**Which strain along [010] under uniaxial stress puts the band gap of MoO3 (P2_1/m) where we want it**

To find the strain along [010] under uniaxial stress that brings the band gap of MoO3 (P2_1/m) to 3.503 eV (within 0.010 eV), I ran a series of HSE06@PBE calculations with GPAW 26.7.0. Before these calculations, the structures had been relaxed with a different method, rVV10. The settings available are -0.8, 0, +0.8 and +1.6 %. No other values can be run.

A first calculation at 0 % comes out at 3.435 eV. Too low, but a single run doesn't show the trend. A second run at +1.6 % gives 3.296 eV.

From the last two results, a straight line hits the target at roughly -0.78 %. The nearest setting, -0.8 %, gives 3.503 eV. That meets the target within the tolerance, and the search ends here.